Protocol: setting the volume per atom of AlInO3 (R32) through the biaxial strain in the (10-10) plane

The aim of this experiment is to find the biaxial strain in the (10-10) plane at which AlInO3 (R32) has a volume per atom of 10.35 Å³, with a tolerance of 0.02 Å³. The runs use MACE-MPA-0+D3(BJ) in MACE 0.3.16. Within this protocol, a run can be made at each of -3.6, -2.4, -1.2 and 0 %, and at no setting outside this list.

At 0 %, the starting point, the calculation gives 10.65 Å³.

The value so far is too high. Since stretching a crystal usually gives it more volume, the next run moves to −1.2 %, which gives 10.50 Å³.

The last two runs, joined by a straight line, point to roughly −2.4 %. The closest setting that can be used is −2.4 %, and it yields 10.36 Å³.

With this the target of 10.35 Å³ is met within the tolerance, and the search is complete.